Goal: the biaxial strain in the (110) plane at which the band gap of PbTiO3 (P4mm) reaches 3.162 eV, within 0.010 eV. Calculations with HSE06 in VASP answer this. The structures used here had been relaxed with PBE. The available settings are limited to -3.6, -2.4, -1.2 and 0 %.

Run 1 at -2.4 % gives 3.062 eV.

This is too low, and one run does not show which way to go, so a second run follows at -1.2 %. It gives 3.159 eV. The target, 3.162 eV, is met within tolerance. Search complete.